**Dependence of the volume per atom of Zn2HgS3 (P3m1) on the biaxial strain in the (0001) plane**

At what biaxial strain in the (0001) plane does the volume per atom of Zn2HgS3 (P3m1) come to 21.301 Å³, within 0.030 Å³? To find out, calculations were run with PET-MAD-S 1.6 in UPET. Calculations are available only at the settings -1, -0.5, 0, +0.5 and +1 %.

A first calculation at +1 % gives a value of 21.891 Å³. At this stage the value was too high. It is known that stretching a crystal usually gives it more volume. The search therefore turned to 0 %, and the result was 21.601 Å³. A straight line fitted to the previous two runs crosses the target at about −1.03 %. The next calculation uses the closest available setting, −1 %, and yields 21.317 Å³. This is close enough to the target of 21.301 Å³, and the search stops.